At which pressure does the lattice parameter a of Ni3PdSi2 (P-3m1) reach 3.9203 Å, to within 0.0010 Å? Calculations with MACE-MPA-0 in MACE 0.3.16 are used to find out. Only the settings 0, 1.5, 3, 4.5 and 6 GPa are available for calculation.

We begin at 1.5 GPa, which gives 3.9311 Å. As things stand the result is too high. We know that pressure usually shortens the lattice parameters, and this points towards 4.5 GPa. That setting gives 3.9177 Å. The results at 1.5 GPa and 4.5 GPa bracket the target. The next run is therefore at 3 GPa, between them, and yields 3.9242 Å. The search ends without a setting that fits. Between 3 GPa and 4.5 GPa, which sit next to each other among the available settings, the results bracket 3.9203 Å but both miss the tolerance. The nearer one is 4.5 GPa, giving 3.9177 Å, and a straight-line estimate places the target at about 3.9 GPa.